Among 15 crystals of three elements, one with an effective hole mass of 1.2 mₑ, within 0.1 mₑ, is sought. Candidates are calculated one at a time with PBEsol in VASP 6.6.1.

Earlier calculations give the following values of minimum direct gap for the candidates:

| candidate | structure | minimum direct gap (eV) |
|---|---|---|
| Zn3CdTe4 | P3m1 | 0.89 |
| SrCa4O5 | C2/m | 3.69 |
| ZrTi3O8 | Pmmm | 1.86 |
| Si5PbN8 | I-4 | 2.35 |
| Al3InAs4 | R3m | 0.92 |
| InAlN2 | P-6m2 | 1.31 |
| ScBN2 | Pmn2_1 | 0.72 |
| Y3Au3Sb4 | I-43d | 0.80 |
| SiSnC2 | R3m | 2.11 |
| NbFeSb | half-Heusler | 1.23 |
| LiTaS3 | R3c | 0.57 |
| Na3BrCl2 | P-3m1 | 4.17 |
| B2CS | I-42d | 1.18 |
| TaFeSb | half-Heusler | 1.55 |
| HfTi7O16 | P1 | 2.41 |

Earlier results for crystals of three elements show that a larger minimum direct gap mostly goes with a larger effective hole mass. This guides the choice among the candidates. For B2CS, the first candidate, the effective hole mass is 0.3 mₑ. Too low, hence a larger minimum direct gap. HfTi7O16, at 2.41 eV, gives 1.5 mₑ. A straight line through the last two results puts the target at a minimum direct gap of about 2.10 eV. Of those left, SiSnC2 comes nearest (2.11 eV) and gives 0.4 mₑ. A straight line through the last two points calls for a minimum direct gap of about 2.33 eV. Si5PbN8, whose minimum direct gap is 2.35 eV, comes nearest and gives 1.2 mₑ. The result is within the tolerance, and this crystal is the one sought.